Finding the biaxial strain in the (11-20) plane at which ZnS (P6_3mc) reaches a target minimum direct gap

We want to know at which biaxial strain in the (11-20) plane the minimum direct gap of ZnS (P6_3mc) comes to 2.07 eV, allowing 0.01 eV either way. PBEsol calculations in Quantum ESPRESSO will tell us. In this exercise, calculations are limited to -0.5, 0, +0.5 and +1 %.

Our first run is at 0 %. The result is 2.13 eV.

The result is too high, but a single run cannot tell us which way to move. A second run at +1 % gives 2.01 eV.

The linear estimate from the last two runs is about +0.50 %. Of the available settings, +0.5 % is nearest. It gives 2.07 eV.

That is close enough to the target of 2.07 eV, and we stop after three runs.